Log: screening crystals that contain aluminium by formation energy

I am searching 11 crystals that contain aluminium for a formation energy of -1.47 eV/atom, within 0.06 eV/atom, calculating one candidate at a time with r2SCAN in VASP 6.6.1.

I collected the volume per atom of the candidates from earlier calculations:

\begin{tabular}{lrr}
\hline
candidate & structure & volume per atom (Å³) \\
\hline
Al2In3As5 & Cm & 26.043 \\
AlPO4 & P3\_121 & 12.932 \\
AlCu4 & I4/m & 11.953 \\
AlIn5As6 & Cm & 27.475 \\
AlN & wurtzite & 10.385 \\
AlInP2 & P-4m2 & 22.908 \\
Al3In3P2N4 & P3m1 & 15.969 \\
AlAg & NiAs type & 16.458 \\
Al6O & R-3m & 21.460 \\
AlCuNF & P3m1 & 11.686 \\
Hf3Nb3Al2C4 & P3m1 & 14.271 \\
\hline
\end{tabular}

Among crystals that contain aluminium, a larger volume per atom has mostly gone with a higher formation energy in earlier results, so I let that guide the choice.

1. Starting with AlIn5As6, I get a formation energy of -0.42 eV/atom.
2. The result is above the target, so I picked Al6O, with a smaller volume per atom of 21.460 Å³. Result: -0.52 eV/atom.
3. Above target. Next candidate: Al3In3P2N4, volume per atom 15.969 Å³, which is smaller. It gives -0.49 eV/atom.
4. Against the rule of thumb, Al3In3P2N4 took the result further from the target, which shows the volume per atom is not all that matters. To bring the value down I chose AlN, whose volume per atom of 10.385 Å³ is smaller. Its result is -1.69 eV/atom.
5. Linear estimate: volume per atom about 11.409 Å³. Nearest remaining: AlCuNF, 11.686 Å³. Result: -1.51 eV/atom.

Good enough: this crystal meets the target, and it took five runs.